I search 11 crystals of space group I-4m2 for a density of 8.0 g/cm³ ± 0.3 g/cm³, calculating one candidate after another with MACE-MPA-0 in MACE. The mean atomic mass is already known for each candidate, as listed below.

| candidate | mean atomic mass (u) |
|---|---|
| Cu2PtRh | 106 |
| Si9C | 26 |
| SmFeNiSn2 | 100 |
| In3AsP2 | 80 |
| B8Sb4As3P | 52 |
| Hf2Ti2CN | 80 |
| Mg3SeS2 | 36 |
| In2BAsP2 | 63 |
| Cd4HgS5 | 81 |
| GeBiSbTe4 | 131 |
| MgCuPCl | 39 |

I rely on a trend from earlier results for crystals of space group I-4m2: those whose mean atomic mass is higher mostly have a density that is higher.

1. First, MgCuPCl: 3.4 g/cm³.
2. Below the target, so the next candidate should have a higher mean atomic mass. Cd4HgS5, at 81 u, gives 5.1 g/cm³.
3. The result is below the target. Next is Cu2PtRh, whose mean atomic mass is higher at 106 u. It gives 13.0 g/cm³.
4. Too high. I pick SmFeNiSn2, with a lower mean atomic mass of 100 u, and get 8.1 g/cm³.

This crystal fits the requirement. Search complete.